**Finding the biaxial strain in the (001) plane that gives Zr3TiO8 (I-42m) the wanted volume per atom**

For Zr3TiO8 (I-42m), the volume per atom should come to 11.376 Å³, within 0.030 Å³, and the task is to find the biaxial strain in the (001) plane that does this. Calculations are made with rigid-ion Morse in LAMMPS 22 Jul 2025. Runs are possible only at the following settings: -1, 0, +1 and +2 %.

The first run, at 0 %, gives 11.200 Å³.

The value so far is too low. Since stretching a crystal usually gives it more volume, the next run moves to +1 %, which gives 11.384 Å³.

With 11.384 Å³ at +1 %, the target of 11.376 Å³ is met. The search used two runs.

Interpolated between the runs, 11.376 Å³ exactly corresponds to roughly +0.96 %.